The goal is to find the shear strain between [100] and [010] that gives Bi2Sb2Te5Se (R3m) a minimum direct gap of 0.333 eV, within 0.007 eV. Calculations with r2SCAN in VASP 6.6.1 are used for this. A relaxation with r2SCAN+D3(BJ) was done first. The calculations here use the resulting structures. Runs are possible only at the following settings: 0, +1.5, +3 and +4.5 %.

A first run is made at 0 %. It gives 0.471 eV. A value above the target at the end of the range leaves only one direction open. The run with +3 % comes next and gives 0.400 eV. Following a straight line through the last two points, the target lies near +5.8 %. The next run is therefore at +4.5 %. It gives 0.331 eV. This value is close enough to 0.333 eV. No further runs are needed.